**Finding the biaxial strain in the (001) plane that gives TiGa (P4/mmm) the wanted Fermi velocity**

The question here is at which biaxial strain in the (001) plane the Fermi velocity of TiGa (P4/mmm) reaches 4.34 ×10⁵ m/s, within 0.01 ×10⁵ m/s. I answer it with calculations using PBEsol in CP2K. Runs are possible only at the following settings: 0, +0.8, +1.6 and +2.4 %.

The first run, at +1.6 %, gives 4.26 ×10⁵ m/s. Too low so far. Since a single run gives no direction, a second one follows at 0 %, with 4.37 ×10⁵ m/s. A straight line through the last two runs reaches the target at about +0.44 %. The nearest available setting is +0.8 %, which gives 4.34 ×10⁵ m/s. This lies within the tolerance of the target, so the search ends here.